The question addressed here is which of 9 crystals that contain lithium has a maximum zone-centre phonon frequency without LO shift of 265.30 cm⁻¹, within 8.00 cm⁻¹. The maximum zone-centre phonon frequency without LO shift is calculated for one candidate at a time with PBEsol in GPAW 26.7.0. The table below lists the volume per atom of every candidate, taken from earlier calculations.

\begin{tabular}{lrr}
\hline
candidate & structure & volume per atom (Å³) \\
\hline
NaLi2Pb & Heusler & 21.019 \\
LiTl2BiCl6 & P4/mmm & 28.759 \\
CaLiAs & P-6m2 & 21.131 \\
LiAgSe & P2\_1 & 18.237 \\
Li2PdH4 & I4/mmm & 9.163 \\
Li3Au & Fm-3m & 15.295 \\
Li2InCu & F-43m & 15.246 \\
LiCdAuSn & F-43m & 18.735 \\
LiAlPtSn & F-43m & 16.056 \\
\hline
\end{tabular}

In crystals that contain lithium, a larger volume per atom has usually been associated with a lower maximum zone-centre phonon frequency without LO shift. This observation, limited to crystals that contain lithium, guides the order in which candidates are examined.

The initial candidate, Li2InCu, gives a value of 397.58 cm⁻¹.

Since the value exceeds the target, the search turns to a crystal with a larger volume per atom, namely LiAlPtSn (16.056 Å³). The result is 341.28 cm⁻¹.

The value lies above the target. The next candidate is therefore LiAgSe, with a larger volume per atom of 18.237 Å³, and its calculation yields 346.56 cm⁻¹.

The calculation for LiAgSe departs from the target rather than approaching it. This indicates that other factors besides the volume per atom play a part. The search goes on. Since the value exceeds the target, the search turns to a crystal with a larger volume per atom, namely LiCdAuSn (18.735 Å³). The result is 262.42 cm⁻¹.

With this value the search is complete, as this crystal meets the requirement.